We searched 11 films that contain zinc for a crystal whose electron affinity equals 2.975 eV to within 0.100 eV, calculating one candidate at a time with PBE in CP2K.

For each candidate, the band gap was already available from earlier calculations and is listed here.

| candidate | crystal structure | film | band gap (eV) |
|---|---|---|---|
| Mg5ZnO6(10-10) | P31m | 9.9 Å | 2.75 |
| Na2ZnGeO4(010) | C2/m | 6.1 Å | 2.37 |
| Mg2ZnO3(100) | C2/m | 19.2 Å | 2.40 |
| InGaZnO4(11-20) | R3m | 5.0 Å | 1.10 |
| ZnSnO3(100) | C2/m | 18.9 Å | 0.53 |
| Zn3SO2(100) | Imm2 | 5.2 Å | 1.89 |
| ZnHgO2(11-20) | P3m1 | 6.8 Å | 1.18 |
| ZnO(001) | rock salt | 13.0 Å | 0.66 |
| ZnTe(110) | zinc blende | 13.1 Å | 1.65 |
| Zn2CdO3(010) | Imm2 | 20.4 Å | 0.51 |
| Zn2SeS(10-10) | P6_3mc | 6.8 Å | 1.75 |

Candidates were selected using the trend found earlier for films that contain zinc: a larger band gap mostly came with a smaller electron affinity. For InGaZnO4(11-20), the first crystal calculated, the result was 4.801 eV. As the last result was too high, the search moved to a larger band gap and took Mg2ZnO3(100) (2.40 eV), giving 2.846 eV. From the last two results, a straight line indicated a band gap of about 2.31 eV. Of the crystals not yet calculated, Na2ZnGeO4(010) (2.37 eV) was closest and gave 2.949 eV. This crystal was therefore the one sought, and the search ended.